# Search over biaxial strain in the (10-10) plane for a set mean nearest-neighbour distance in CoCu (WC type)

Question: which biaxial strain in the (10-10) plane brings the mean nearest-neighbour distance of CoCu (WC type) to 2.408 Å, within 0.001 Å? Method: LDA in VASP 6.6.1. No setting other than 0, +0.75, +1.5 and +2.25 % is open for a run.

The first run, at 0 %, gives 2.428 Å. The first run sat at the edge of the available settings. It came out too high. Settings on only one side are left to try. The run with +1.5 % gives 2.414 Å. A straight line through the last two runs reaches the target at about +2.14 %. The nearest available setting is +2.25 %. It gives 2.408 Å. The result meets the target within the tolerance. No further runs are needed.